# Screening crystals that contain bismuth for a target Debye temperature

The workflow calculates the Debye temperature of 13 crystals that contain bismuth, one at a time. It stops when a result lies within 10.0 K of 533.7 K. The calculations use PBEsol in the unnamed plane-wave code.

The following table lists the mean nearest-neighbour distance of each candidate. These values come from earlier calculations.

```
candidate           mean nearest-neighbour distance (Å)
Ba3Bi2O6 (I4/mmm)                                2.3056
Th2BiN2 (I4/mmm)                                 2.5908
MgZnBi4O12 (Pm)                                  2.0850
BaSrBiCl (P4/mmm)                                3.2998
ScFeBi2O6 (R3)                                   2.0554
Al2InBiAs2 (P3m1)                                2.5642
Y3BiSe2O4 (Amm2)                                 2.4168
Bi2IBrO2 (Pmn2_1)                                2.4990
Tl3BiSe3 (R3m)                                   2.8662
Li4TaNb2BiO12 (R3)                               1.9501
ScAlBi2O6 (P4/mmm)                               2.0556
Nb3Bi (Pm-3n)                                    2.7330
Ba3Na3Bi2P (P-6)                                 3.2367
```

In earlier results for crystals that contain bismuth, the mean nearest-neighbour distance and the Debye temperature mostly move in opposite directions. Candidates with a larger mean nearest-neighbour distance are therefore expected to have a lower Debye temperature. This guides the choice.

1. The search begins with Nb3Bi, which gives a Debye temperature of 325.5 K.
2. The value is too low. ScFeBi2O6 is calculated next, because its mean nearest-neighbour distance of 2.0554 Å is smaller. The result is 332.0 K.
3. The value falls short of the target. A crystal with a smaller mean nearest-neighbour distance is chosen next: Li4TaNb2BiO12, at 1.9501 Å. It gives 531.5 K.

Li4TaNb2BiO12 gives 531.5 K. This meets the target of 533.7 K. The search took three runs.